The question considered here is which share of Sb replaced by As brings the longitudinal speed of sound of GaSb (zinc blende) to 4.68 km/s, to within 0.03 km/s. It is answered by calculations in UPET 0.3.1 with PET-OMat-S. Runs were possible at 0, 25, 50, 75 and 100 % only, and the discussion below is confined to these settings.

A first run is made at 50 %, yielding 4.29 km/s.

As the value falls short of the target and the direction of change is not yet known, a second run is carried out at 25 %. It gives 4.07 km/s.

A linear estimate based on the last two runs places the target near 94 %. The closest setting that can be used is 100 %, and there the result is 4.67 km/s.

The result at 100 %, 4.67 km/s, lies within the tolerance of the target, so that three runs suffice.